Search over pressure for a prescribed mean nearest-neighbour distance of Al2B4AsN5 (P3m1)

To identify the pressure giving a mean nearest-neighbour distance of 1.6772 Å (tolerance 0.0005 Å) for Al2B4AsN5 (P3m1), we performed PBE+D3(BJ) calculations in VASP 6.6.1 at several settings. Runs are available at 0, 1.5, 3 and 6 GPa and at no other settings.

Starting at 0 GPa, we obtain 1.6834 Å. The current value is too high. As pressure usually brings the atoms closer together, the appropriate next setting is 1.5 GPa, and this yields 1.6804 Å.

A linear estimate based on the last two points places the target near 3.1 GPa. We therefore ran at 3 GPa, the closest setting available, and obtained 1.6775 Å. This meets the target within the tolerance, and the search is therefore complete.

The runs discussed in this section are tabulated below in order of execution.

```
pressure (GPa),mean nearest-neighbour distance (Å)
0,1.6834
1.5,1.6804
3,1.6775
```